Our task is to find the biaxial strain in the (001) plane at which ZrCo2 (cubic Laves) has a mean nearest-neighbour distance of 2.579 Å, within 0.001 Å. We shall do this by running EAM calculations in LAMMPS 22 Jul 2025. Only the following settings are available for the runs: 0, +0.5, +1 and +1.5 %.

Starting at 0 %, we obtain 2.592 Å. Our first run sat at one end of the range of settings, and the value it gave was too high. The only way forward is towards the other end, so we try +1 % next and obtain 2.584 Å. Fitting a straight line to the last two runs puts the target at about +1.62 %. Running at the nearest available setting, +1.5 %, we obtain 2.580 Å. That is close enough to the target of 2.579 Å, and we can stop.

Here, in order, is the full list of runs that we have just worked through.

| strain (%) | mean nearest-neighbour distance (Å) |
|---|---|
| 0 | 2.592 |
| 1 | 2.584 |
| 1.5 | 2.580 |